The task is to find the pressure at which AlGaAsP (Pmm2) has a lattice parameter a of 3.887 Å, to within 0.003 Å. The calculations use PBEsol in VASP. The data set covers the settings 0, 1.5, 3 and 4.5 GPa and no others.

The first run, at 0 GPa, gives 3.932 Å. Because pressure usually shortens the lattice parameters, a result that is too high tells us which side to search on. The next run uses 3 GPa and gives 3.886 Å. This is close enough to 3.887 Å to stop, after two runs in total.